Among 11 crystals that contain barium, we search for one with a formation energy of -1.988 eV/atom, within 0.070 eV/atom. Candidates are calculated one at a time with PBEsol in VASP 6.6.1. From earlier calculations, the candidates have the following volumes per atom.

| candidate | volume per atom (Å³) |
|---|---|
| Ba3ZrHf2O9 (P4/mmm) | 14.380 |
| BaSrZnAs2 (P3m1) | 28.464 |
| Ba2Si3Ge (P-1) | 25.495 |
| Ba3ZrPb2O9 (P4/mmm) | 15.300 |
| BaSrH3NO6 (P-6) | 11.922 |
| Ba2Ag2BiP (P-6m2) | 28.931 |
| Ba2SrPbO (P4/mmm) | 30.725 |
| BaSi2PbO6 (Amm2) | 13.843 |
| BaTeO3 (P2_1/m) | 18.125 |
| BaGe (Cmcm) | 31.934 |
| BaTaSe2 (P-6m2) | 26.125 |

Earlier results for crystals that contain barium show that those with a larger volume per atom mostly have a higher formation energy, which guides the choice.

We start with Ba3ZrPb2O9, which gives -2.337 eV/atom. This is too low, so a crystal with a larger volume per atom is next: Ba2Si3Ge, at 25.495 Å³. It gives -0.423 eV/atom. The last two results, joined by a straight line, point to a volume per atom of about 17.159 Å³. The nearest candidate left is BaTeO3 (18.125 Å³), which gives -2.031 eV/atom. With the target of -1.988 eV/atom met within tolerance, this crystal ends the search. In total, three runs were made.